We want to find the share of Se replaced by Te at which PtSeS (single layer) attains a band gap of 1.37 eV, to within 0.04 eV. This is done with a series of calculations using HSE06@PBE in GPAW. The structures used here were not relaxed with the same method but had been relaxed beforehand with PBE. Runs can be made at 0, 33.3, 66.7 and 100 %, but not at values in between or beyond these.

Starting at 66.7 %, we obtain 1.67 eV.

This is too high, and a single run does not tell us which way to move, so a second run is made at 0 %. It gives 2.12 eV.

That step was in the wrong direction, and a run on the other side, at 100 %, yields 1.39 eV.

This meets the target of 1.37 eV within the tolerance, and so the search is finished.

The table below lists all of the runs described above, in the order in which they were made.

```json
[
  {"share replaced (%)": 66.7, "band gap (eV)": 1.67},
  {"share replaced (%)": 0, "band gap (eV)": 2.12},
  {"share replaced (%)": 100, "band gap (eV)": 1.39}
]
```